The goal is a crystal with a formation energy of -1.9083 eV/atom, within 0.1000 eV/atom, from a pool of 11 crystals that contain molybdenum. Calculations with AM05, run in SIESTA, check the candidates one by one. Each candidate's mean nearest-neighbour distance has been calculated before. The values are as follows.

| candidate | mean nearest-neighbour distance (Å) |
|---|---|
| Cr2MoO9 (P-3m1) | 1.805 |
| NbMo2 (CdI2 type) | 2.675 |
| Ni3Mo (Pmmn) | 2.470 |
| NbMoSiC (P3m1) | 2.291 |
| TiMoN2 (P3m1) | 2.132 |
| TiNbWMoO8 (Pm) | 1.958 |
| Li2MoSnO6 (R3) | 1.956 |
| WMoN2 (P3m1) | 1.984 |
| AgMo (P4/nmm) | 2.671 |
| ZrTiWMoO8 (Pm) | 1.980 |
| HfMoSi (Pnma) | 2.565 |

Earlier results for crystals that contain molybdenum show that those with a larger mean nearest-neighbour distance mostly have a higher formation energy. This guides the choice of the next candidate. The search starts with AgMo, whose formation energy turns out to be 0.4200 eV/atom. The result is too high. Aiming lower, we pick a candidate with a smaller mean nearest-neighbour distance, namely Li2MoSnO6 with 1.956 Å, and obtain -1.8629 eV/atom. This is the crystal the search was looking for, found after two runs.